For AlGa2As3 (P3m1), the biaxial strain in the (0001) plane that gives a mean nearest-neighbour distance of 2.4654 Å, within 0.0005 Å, is sought with GFN1-xTB calculations in tblite. The search is limited to runs at 0, +0.8, +1.6 and +2.4 %.

Starting at 0 % gives 2.4567 Å. The value so far is too low. Since stretching a crystal usually moves its atoms apart, the next run uses +0.8 %, which gives 2.4629 Å. The last step went the right way but not far enough. At +2.4 %, further on, the result is 2.4677 Å. A straight line through the last two runs reaches the target at about +1.63 %. The nearest available setting, +1.6 %, gives 2.4657 Å. That meets the target of 2.4654 Å within tolerance. The search stops here, after four runs.